### Solution: choosing one of the crystals that contain silicon by its density

Question: which of these 12 crystals that contain silicon reaches a density of 5.73 g/cm³, within 0.20 g/cm³? I answer it by calculating candidates one by one with r2SCAN in VASP 6.6.1.

For every candidate the mean atomic mass is known beforehand:

```
candidate     structure  mean atomic mass (u)
Ti4ZnSiC2         P-6m2                 38.62
Fe3Co4Ni2Si3      P-3m1                 50.41
Si2Ge3SnPbC          Pm                 76.50
SiC                Pmma                 20.05
Si3Sn               R3m                 50.74
Hf3CoNiSi3       Cmc2_1                 92.17
Pd3PtSi4             R3                 78.34
NbW2Si4Ge2         C2/m                 79.80
RuSiO4             Cmmm                 32.19
Li2SiTe3           Imm2                 70.79
TaNbSi2            R-3m                 82.51
Al2SiO5            C2/c                 20.26
```

I choose using a trend from earlier results for crystals that contain silicon: where the mean atomic mass is higher, the density is mostly higher as well. I begin with Pd3PtSi4 and get a density of 8.97 g/cm³. To bring the value down I need a lower mean atomic mass, so I calculate Fe3Co4Ni2Si3 (50.41 u) and find 7.60 g/cm³. The result is above the target. Next I try RuSiO4, whose mean atomic mass is lower (32.19 u), and obtain 5.86 g/cm³. This crystal is the answer, and I need no further candidates.